Search for the pressure that gives HfTiPb2O6 (I4mm) a target lattice parameter c

The question is at which pressure the lattice parameter c of HfTiPb2O6 (I4mm) reaches 8.034 Å, within 0.010 Å. Calculations with PBEsol in the unnamed code answer it. The set of accessible settings is limited to 0, 2.5, 5 and 7.5 GPa.

Run 1: 0 GPa. Result: 8.235 Å. Status: the value is too high. Known relation: pressure usually shortens the lattice parameters. Next setting: 2.5 GPa. Result: 8.149 Å. A straight line through the last two runs reaches the target at about 5.8 GPa. The nearest available setting is 5 GPa. It gives 8.086 Å. The last two results define a straight line. It meets the target near 7.1 GPa. The next run is at 7.5 GPa, the nearest available setting, and gives 8.037 Å. The tolerance is met. The search concludes with four runs in total.